### A crystal with a target surface energy among films with (11-20) faces

Here 16 films with (11-20) faces are screened for a surface energy of 0.89 J/m², within 0.04 J/m². The surface energy of each candidate is computed separately with PET-OMat-S+D3(BJ) in UPET 0.3.1. Earlier calculations give the mean nearest-neighbour distance of every candidate. These values are collected in the table below.

| candidate | crystal structure | film | mean nearest-neighbour distance (Å) |
|---|---|---|---|
| Al2GaSbAs2(11-20) | P3m1 | 8.3 Å | 2.486 |
| ZnGeN2(11-20) | R3m | 9.7 Å | 1.859 |
| Ga2In3As5(11-20) | R3m | 4.2 Å | 2.508 |
| La2ZnP2Te(11-20) | P-6m2 | 6.9 Å | 2.590 |
| In3As2P(11-20) | P3m1 | 4.3 Å | 2.569 |
| Al2Ga3Sb5(11-20) | R3m | 6.5 Å | 2.665 |
| GaAlAs2(11-20) | R3m | 8.0 Å | 2.446 |
| ZnHg4Te5(11-20) | R3m | 4.5 Å | 2.721 |
| GaInBiAs(11-20) | R3m | 4.5 Å | 2.570 |
| Zn2SeS(11-20) | P3m1 | 3.9 Å | 2.301 |
| Hf2P2S(11-20) | P-3m1 | 3.8 Å | 2.461 |
| Al2InN3(11-20) | P3m1 | 9.8 Å | 1.896 |
| Al2Ga3P5(11-20) | R3m | 5.8 Å | 2.339 |
| Al2InP3(11-20) | P3m1 | 6.0 Å | 2.370 |
| GaAlSb2(11-20) | R3m | 8.8 Å | 2.661 |
| SrAgAs(11-20) | P6_3/mmc | 4.4 Å | 2.773 |

The choice of candidates rests on earlier results for films with (11-20) faces. In these, the surface energy is mostly lower where the mean nearest-neighbour distance is larger.

The first calculation is for Al2Ga3Sb5(11-20). It yields a surface energy of 0.71 J/m².

A result that is too low calls for a smaller mean nearest-neighbour distance. The candidate In3As2P(11-20) has 2.569 Å. It yields 0.59 J/m².

The result for In3As2P(11-20) runs against the expected trend. Thus the mean nearest-neighbour distance is not the only factor. Since the result is too low, Al2InP3(11-20) is chosen next for its smaller mean nearest-neighbour distance of 2.370 Å. It yields 1.02 J/m².

Line through the last two results: mean nearest-neighbour distance ≈ 2.430 Å. Nearest candidate left is GaAlAs2(11-20) at 2.446 Å. It gives 0.88 J/m².

The result meets the target of 0.89 J/m² within the tolerance. This crystal is the one sought, and the search ends after four runs.